# Finding the pressure that gives BN (wurtzite) a chosen c-axis phonon-limited hole mobility at 300 K

Our question: at what pressure does the c-axis phonon-limited hole mobility at 300 K of BN (wurtzite) reach 424.63 cm²/(V s), within 4.00 cm²/(V s)? We answer it with PBEsol calculations in Quantum ESPRESSO. For the mobility, the bands were fitted to HSE06 in VASP, and the electron–phonon couplings come from a GGA in Quantum ESPRESSO. The available settings are 0, 2.5, 5, 7.5 and 10 GPa. No values in between can be computed here.

We start at 0 GPa. The result is 359.51 cm²/(V s). We started at the extreme setting. The value was too low. So we can only move in one direction, and 5 GPa comes next. It gives 402.00 cm²/(V s). From a straight line through the last two results, we expect the target near 7.7 GPa. The nearest setting on offer is 7.5 GPa. There we get 427.41 cm²/(V s). That meets the tolerance. No further runs are needed.

All runs are collected in the following table. They appear in the order in which they were done.

| pressure (GPa) | c-axis phonon-limited hole mobility at 300 K (cm²/(V s)) |
|---|---|
| 0 | 359.51 |
| 5 | 402.00 |
| 7.5 | 427.41 |